Which biaxial strain in the (0001) plane brings the mean nearest-neighbour distance of Na2HCl (R-3m) to 2.5752 Å, within 0.0010 Å, was established by successive MACE-MPA-0 calculations with MACE 0.3.16. Only the settings -2.4, -1.6, -0.8 and 0 % can be examined, as the runs are restricted to these values.

The search begins at 0 %, where the value is 2.5952 Å.

It is known that stretching a crystal usually moves its atoms apart. As the result so far was too high, the search continued with -1.6 %, yielding 2.5753 Å.

That result falls within the tolerance, which brought the search to an end.